To find the shear strain between [001] and [010] at which the effective electron mass of Ta2O5 (Cm) is 2.71 mₑ, within 0.01 mₑ, I ran a series of calculations with LAK in VASP 6.6.1. The crystal structures themselves had been relaxed beforehand with LDA. I should add that I can only run the calculations at 0, +0.75, +1.5 and +2.25 % and at nothing in between.

I started at 0 % and got 2.55 mₑ. Since the starting run sat at the extreme end of the range and its result was already too low, the search could only move the other way. I tried +0.75 % next and got 2.58 mₑ. The value moved toward the target without reaching it, so the next run was at +1.5 %, further in the same direction, and came out at 2.62 mₑ. This was in the right direction but still short, so I continued to +2.25 % and got 2.71 mₑ. Since this lies within the tolerance, the search was complete after four runs.